At which share of In replaced by Sc does the density of GaInN2 (Cm) reach 6.6 g/cm³, within 0.1 g/cm³? PBEsol calculations in VASP answer this. Calculations are available only at 0, 25, 50, 75 and 100 %.

At 100 %, the first run yields 4.8 g/cm³. Starting from an end of the range gave a value that was too low. All remaining settings lie on one side, and 50 % is next. The result is 5.7 g/cm³. The linear estimate from the last two runs is about 0 %. The closest setting available is 0 %, which gives 6.6 g/cm³. This is within the tolerance, so the search ends.